We calculate the minimum direct gap of 8 crystals that contain strontium one after another, with PBE in ABINIT, until one lands within 0.02 eV of 3.46 eV.

Earlier calculations give the formation energy of each candidate:

```
candidate	structure	formation energy (eV/atom)
SrMgS2	R-3m	-1.74
Ba2SrZr3O9	P4/mmm	-3.24
SrH2	fluorite	-0.52
SrZr2PbO6	Pmm2	-2.83
Ba2SrZr3O9	P-3m1	-3.24
SrMgZnN2	P2/c	-0.50
SrTi2PbO6	Pmm2	-2.72
SrF2	rutile	-3.85
```

Earlier results for crystals that contain strontium show a trend: as the formation energy grows, the minimum direct gap mostly falls. This trend steers the choice of the next candidate.

The first candidate is SrZr2PbO6, with a minimum direct gap of 3.35 eV. The result falls short of the target. We move to a lower formation energy and pick Ba2SrZr3O9 (P4/mmm) (−3.24 eV/atom), which gives 3.45 eV. The result matches the target of 3.46 eV within the tolerance. This is the crystal the search looks for.